It was to be determined which of 11 crystals that contain bismuth has a formation energy of -2.04 eV/atom within 0.09 eV/atom. Candidates were calculated one after the other using VASP 6.6.1 at the PBE level. The table below gives the mean nearest-neighbour distance of each candidate, as obtained in earlier calculations.

| candidate | structure | mean nearest-neighbour distance (Å) |
|---|---|---|
| Li2BiAsF12 | P-1 | 1.9148 |
| TaCd2BiO6 | R-3 | 2.0947 |
| Mg14AlBi | P-6m2 | 3.1120 |
| GaInBiAs | Pmm2 | 2.6602 |
| Be3InBi2P | P-6m2 | 2.4683 |
| Cs2AuBiI6 | P4/mmm | 3.2474 |
| Al2Ga3BiAs4 | R3m | 2.5140 |
| Cs4VBiCl12 | R-3m | 2.7528 |
| Cu2BiSb | P-6m2 | 2.6592 |
| ScAlBi2O6 | P4/mmm | 2.0820 |
| HgGeBiSb | R3m | 2.8026 |

Earlier results for crystals that contain bismuth show that those with a larger mean nearest-neighbour distance mostly have a higher formation energy. This is used to guide the choice of candidates.

1. The search was started with Al2Ga3BiAs4. Its formation energy was found to be -0.28 eV/atom.
2. A result above the target was obtained, so ScAlBi2O6 was selected, having a smaller mean nearest-neighbour distance of 2.0820 Å. The calculation gave -2.01 eV/atom.

This crystal is therefore the one that was sought, and the search is ended.